## Which crystal to pick among crystals that contain barium for a target mean nearest-neighbour distance

Which of 16 crystals that contain barium has a mean nearest-neighbour distance of 1.702 Å, within 0.040 Å? The mean nearest-neighbour distance was calculated with PBEsol in SIESTA, one candidate at a time.

We already know the mean atomic mass for all candidates, as shown below.

```
candidate   structure  mean atomic mass (u)
Ba2HfPbO6      P4/mmm                    76
Ba2VInO6       P4/mmm                    54
Ba2ZnReO6       Fm-3m                    62
BaLu2Zr         P-6m2                   145
BaSi2          P6/mmm                    64
Ba6GeO8         Fm-3m                    68
Ba2MnHgO4      P4/mmm                    74
BaSb2          P6/mmm                   127
BaSrHfSnO6        I-4                    62
BaSrH4         P4/mmm                    38
BaSrZr2O6        Imm2                    50
BaZr2PbO6        Pmm2                    62
Ba2NbRuO6        Pmmm                    56
BaBe3O4         P-62c                    29
Ba2ScBiO6         R-3                    62
Ba2ZrS4        I4/mmm                    71
```

Within crystals that contain barium, the mean atomic mass and the mean nearest-neighbour distance have mostly risen together in earlier results: a higher mean atomic mass, a larger mean nearest-neighbour distance. That helps decide where to look. Starting with BaSrZr2O6, the calculated mean nearest-neighbour distance is 2.196 Å. Too high, so we looked for a lower mean atomic mass. The choice is BaBe3O4, whose mean atomic mass is 29 u, and the result is 1.729 Å. This crystal is the one we were looking for, so the search stops here.